This search covers 15 crystals of three elements and looks for an effective hole mass of 0.27 mₑ within 0.05 mₑ, using r2SCAN as implemented in VASP 6.6.1 for one candidate after another. Before these calculations, all structures had been relaxed with PBEsol.

The following table collects the band gap of the candidates from earlier calculations.

| candidate | band gap (eV) |
|---|---|
| MnCN2 (P-6m2) | 1.218 |
| Al5Sb2As3 (Cm) | 1.263 |
| CuAgCl2 (R-3m) | 0.574 |
| Al4Sb3P (Pmm2) | 0.896 |
| MgZn5O6 (Cm) | 1.600 |
| SiGeO4 (I4_1/amd) | 2.858 |
| Na9SbP2 (Immm) | 1.228 |
| GaInS2 (Pmn2_1) | 1.643 |
| AlIn4Sb5 (R3m) | 0.410 |
| Si8GeSn (P1) | 0.736 |
| LaGdO3 (P3m1) | 4.250 |
| Tl3SbS3 (R3m) | 1.486 |
| YTaO4 (P2_1) | 3.576 |
| GdScO3 (Pnma) | 4.436 |
| In2BrCl (Amm2) | 0.916 |

A useful guide for crystals of three elements: in earlier results, a larger band gap mostly came with a larger effective hole mass. We choose candidates with this in mind.

First up is Al5Sb2As3, with a result of 0.33 mₑ.

That is too high, so next we take a crystal with a smaller band gap: Na9SbP2, whose band gap is 1.228 eV. It gives 0.35 mₑ.

The value for Na9SbP2 moved the wrong way, which shows that the band gap is not the whole story. We keep going. To bring the value down we choose a smaller band gap: In2BrCl has 0.916 eV and gives 0.27 mₑ.

That is close enough to 0.27 mₑ, and this crystal is the one we were after.